# On the biaxial strain in the (0001) plane at which VN (wurtzite) attains a prescribed volume per atom

We seek the biaxial strain in the (0001) plane at which VN (wurtzite) attains a volume per atom of 10.738 Å³, within 0.009 Å³, using PBE calculations in VASP 6.6.1. Calculations are, however, available only at 0, +0.5, +1 and +1.5 %, so the answer must be drawn from these settings alone.

Starting at +0.5 %, one obtains 10.803 Å³.

It is known that stretching a crystal usually gives it more volume. As the result obtained so far is too high, the search moves accordingly to 0 %, where the value is 10.738 Å³.

The result lies within the tolerance, so no further runs are needed.